Here the search runs over 16 crystals that contain tantalum, seeking a formation energy of -0.99 eV/atom within 0.10 eV/atom. We compute one candidate at a time, with PBE in VASP. The table below gives the known mean atomic mass of each candidate.

| candidate | structure | mean atomic mass (u) |
|---|---|---|
| Ta4W2CN5 | Pm | 97.79 |
| Ta2AsP | P-6m2 | 116.95 |
| Ta4Cr4Si7 | I4/mmm | 75.23 |
| TaCoMo | P3m1 | 111.94 |
| Ta3NbO10 | P4mm | 56.84 |
| TaCrN2 | Pmm2 | 65.24 |
| TaNb2FeC2 | P6_3/mmc | 74.44 |
| TaV2SbO10 | Pm | 40.33 |
| TaIrO4 | P2_1/c | 72.86 |
| ScTaPb2O6 | Fm-3m | 73.63 |
| TaNbSbPS2 | Cm | 81.78 |
| TaNbAl2Fe4 | R-3m | 68.90 |
| Li2TaNbO6 | P4/mmm | 38.37 |
| Na3TaSe4 | I-43m | 70.73 |
| TaNbP2 | Pc | 83.95 |
| Ta3SiC4 | P-43m | 77.37 |

The choice is guided by what earlier results show for crystals that contain tantalum, namely that a higher mean atomic mass mostly comes with a higher formation energy.

We calculate Li2TaNbO6 first and obtain -2.52 eV/atom.

Too low. The next candidate, ScTaPb2O6, has a higher mean atomic mass (73.63 u) and gives -2.36 eV/atom.

That is too low, so next we take a crystal with a higher mean atomic mass: TaCoMo, whose mean atomic mass is 111.94 u. It gives 0.16 eV/atom.

The linear estimate from the last two results places the target near a mean atomic mass of 94.46 u. The closest remaining candidate is Ta4W2CN5, at 97.79 u, which yields -0.77 eV/atom.

Too high. The next candidate, TaNbP2, has a lower mean atomic mass (83.95 u) and gives -1.00 eV/atom.

This is the crystal we were looking for, and the search ends here.